### Choice of biaxial strain in the (001) plane for a target volume per atom in Al3In3Co2Ag2 (Pm)

The task in this entry is to find the biaxial strain in the (001) plane at which the volume per atom of Al3In3Co2Ag2 (Pm) comes to 16.981 Å³, with a tolerance of 0.020 Å³. I use PBEsol in VASP 6.6.1. For this question I am restricted to runs at -4.5, -3, -1.5 and 0 %.

I start at 0 % and obtain 17.337 Å³. So far the result is too high. It is known that stretching a crystal usually gives it more volume. This points me to -3 %, and that run gives 16.989 Å³. This meets the target of 16.981 Å³ within the tolerance, so no further run is needed.